Question: at which biaxial strain in the (111) plane does the Debye temperature of ZrPtGe (half-Heusler) reach 311.8 K, within 0.6 K? Calculations with PBEsol in Quantum ESPRESSO answer it. Runs are possible only at -2, -1, 0, +1 and +2 %.

The first try uses −2 % and yields 316.2 K. The first run uses the setting at one end of the range and gives a value that is too high. Only settings on one side remain, so −1 % comes next. It gives 314.8 K. A straight line through the last two results puts the target at roughly +1.1 %. At +1 %, the nearest setting available, the value is 308.5 K. The linear estimate from the last two runs is about 0.0 %. We run at 0 %, the closest available setting, and get 312.2 K. The value falls within the tolerance. No further run is needed.